## A step-by-step screen of crystals of space group C2 for a wanted band gap

Here we search among 10 crystals of space group C2 for a crystal with a band gap of 1.71 eV, give or take 0.08 eV. Each candidate is calculated separately with HSE06 in VASP 6.6.1. It is important to know that the atomic positions and cell shapes came from an earlier relaxation with PBEsol.

The following table lists the candidates together with their mean atomic mass, which is already known.

```
candidate         mean atomic mass (u)
KCrAs2S7                          42.3
Pb3P2O8                           62.4
CaMgZn2Sn2Se8                     76.0
SiSnS4                            45.8
Ga2In3Sb5                        109.3
Cd2Cu2Ag2GeSnSe8                  86.9
Zn2Cu4SiGeS8                      46.4
GeSn3Se8                          88.4
In2Ag2Te3S                       107.5
Li2In2Te3S                        82.3
```

For crystals of space group C2, earlier results suggest that a higher mean atomic mass usually goes together with a smaller band gap. This gives us a useful hint about which candidate to try next.

We begin with Ga2In3Sb5, whose band gap comes out as 0.55 eV.

This is too low, so we next try a crystal with a lower mean atomic mass: Cd2Cu2Ag2GeSnSe8, whose mean atomic mass is 86.9 u. It gives 0.68 eV.

The result is too low. Following our rule, we turn to Pb3P2O8, which has a lower mean atomic mass of 62.4 u, and obtain 4.97 eV.

From a linear estimate based on the last two results, the target lies at a mean atomic mass of about 81.0 u. Among those left, Li2In2Te3S is nearest (82.3 u) and gives 2.26 eV.

This is where the search finishes, and it finishes without finding the crystal we wanted. From what we have learned so far, and following the rule behind the search, its mean atomic mass ought to fall between 82.3 u and 86.9 u. None of the remaining candidates has a mean atomic mass in that interval, so no further runs are needed. For reference, the best result came from Li2In2Te3S, at 2.26 eV.